Among 12 crystals of four elements, we looked for a crystal whose band gap came to 2.6 eV, to within 0.2 eV, running r2SCAN in GPAW for one candidate at a time. All the crystal structures had been relaxed beforehand with PBE, and those were the structures the calculations used.

This was the mean atomic mass we already knew for each candidate:

```
candidate    structure  mean atomic mass (u)
Zr4Co4BiSb3      P-43m                  97.9
AlGaSbP            R3m                  62.4
NbNiSi2Ge2        F222                  58.8
CoCuRePb         F-43m                 129.0
Al2CuAgS4          I-4                  44.2
Ti2VWSi4          Pmm2                  55.4
SrYGaO4           I4mm                  44.3
Li8SiGeO8         Amm2                  15.8
K2TaNbO6           R3m                  44.8
K3Cr2AgO8        P-3m1                  32.7
Y2ScAsN4          Pmm2                  44.2
ZrNiPtSi2        I-4m2                  80.2
```

Among crystals of four elements, earlier results showed a higher mean atomic mass mostly going with a smaller band gap, and that guided which candidate we picked.

We started with NbNiSi2Ge2, which gave 0.0 eV. Since the result was below the target, we moved to a lower mean atomic mass and took Li8SiGeO8 (15.8 u), which gave 5.1 eV. Going by a straight line through the two latest results, we wanted a mean atomic mass near 36.9 u. That pointed to K3Cr2AgO8, with 32.7 u, which gave 2.4 eV. This was the crystal we wanted, so we stopped there.